Task: find the biaxial strain in the (010) plane at which the band gap of MoO3 (Pnma) reaches 2.03 eV, within 0.02 eV. Calculations with rev-vdW-DF2 in VASP 6.6.1 answer this. The answer must come from runs at 0, +0.8, +1.6 and +2.4 %, since these are the only settings that can be computed.

The search begins at 0 %, with a result of 1.75 eV. The opening run at the end of the available range fell short of the target. With one side excluded, +0.8 % is tried next. It gives 1.90 eV. A straight line through the last two runs reaches the target near +1.49 %. The nearest available setting, +1.6 %, gives 2.03 eV. That meets the target within the tolerance. The search stops here after three runs.

All runs are collected in the following table in the order of execution.

| strain (%) | band gap (eV) |
|---|---|
| 0 | 1.75 |
| 0.8 | 1.90 |
| 1.6 | 2.03 |